The task is to find a crystal with an ionisation energy of 5.779 eV, within 0.040 eV, among 10 films that contain zinc. The ionisation energy of each candidate is computed separately with PBEsol+D3 in SIESTA. The table lists the band gap of every candidate, taken from earlier calculations.

| candidate | crystal structure | film | band gap (eV) |
|---|---|---|---|
| ZnTe(10-10) | – | 7 Å, Te at the surface | 1.94 |
| ZnS(110) | zinc blende | 9.6 Å | 2.72 |
| Zn3Te2Se(11-20) | P3m1 | 6.4 Å | 1.70 |
| K2Zn6O7(100) | P4_2/mnm | 10.8 Å | 1.22 |
| MgZnSe2(11-20) | R3m | 4.1 Å | 2.94 |
| ZnO(110) | zinc blende | 9.7 Å | 1.37 |
| Zn2TeSe(10-10) | – | 7 Å, Se at the surface | 2.15 |
| ZnHg2Te3(010) | Imm2 | 6.9 Å | 1.34 |
| Zn2CdO3(110) | Cmc2_1 | 10.1 Å | 0.92 |
| ZnF2(110) | rutile | 10.2 Å | 3.38 |

Among films that contain zinc, a larger band gap mostly goes with a higher ionisation energy, according to earlier results. The search uses this rule.

For ZnS(110), the first candidate, the calculation gives 6.136 eV.

This result is too high. A crystal with a smaller band gap is tried next. That is Zn2TeSe(10-10), with a band gap of 2.15 eV. It gives 5.799 eV.

The condition is satisfied, and the search is complete after two runs.